Among 14 crystals of two elements, the search is for a crystal with a Young's modulus of 135 GPa, within 6 GPa, and the candidates are taken one by one and calculated with PW91 using SIESTA 5.4.2.

Earlier calculations have already provided the mean nearest-neighbour distance for every candidate, and these values are collected below.

```
candidate     structure  mean nearest-neighbour distance (Å)
Li3Bi             Fm-3m                                2.925
WN             wurtzite                                2.006
AgPt3        Cu3Au type                                2.831
ScIn3        Cu3Au type                                3.212
Ga2Pt      antifluorite                                2.613
HfC           rock salt                                2.326
CdO           rock salt                                2.386
NbH2           fluorite                                1.975
AlP            wurtzite                                2.393
Ag3Au        Cu3Au type                                2.946
CdS         zinc blende                                2.553
Cu3Pd        Cu3Au type                                2.622
MgO            P6_3/mmc                                2.045
SrGa2            P6/mmm                                2.847
```

Among crystals of two elements, a larger mean nearest-neighbour distance has mostly gone together with a lower Young's modulus in earlier results, which provides a guide for the search.

The first crystal calculated is Ag3Au, which gives 76 GPa.

This falls short of the target, and the search therefore turns to a crystal with a smaller mean nearest-neighbour distance, namely Cu3Pd (2.622 Å). Its result is 134 GPa.

This is accordingly the crystal that the search set out to find.